**The mean nearest-neighbour distance of Li2PNO2 (Cmc2_1) as a function of the biaxial strain in the (010) plane**

To find out at which biaxial strain in the (010) plane the mean nearest-neighbour distance of Li2PNO2 (Cmc2_1) equals 1.7100 Å to within 0.0004 Å, a series of revPBE+D3(BJ) calculations was run in SIESTA. Only the settings 0, +1, +2 and +3 % were available for the runs.

At +2 %, the first calculation gives 1.7072 Å. Physics gives a clear hint here: stretching a crystal usually moves its atoms apart. With the value too low, the next setting to try was +3 %, and it produced 1.7100 Å. Since this result lies within the tolerance, the search was complete after two runs.